### Finding the biaxial strain in the (001) plane that gives CoSbS (P2_13) the wanted mean nearest-neighbour distance

Using PBEsol in VASP, I search for the biaxial strain in the (001) plane at which the mean nearest-neighbour distance of CoSbS (P2_13) equals 2.3376 Å, within 0.0020 Å. For this question, I am limited to -2.4, -1.6, -0.8 and 0 %.

The first run, at 0 %, gives 2.3545 Å. My result is too high at this point. Since stretching a crystal usually moves its atoms apart, the next setting should be -0.8 %. It gives 2.3379 Å. With this I have reached 2.3376 Å within the tolerance, after two runs in all.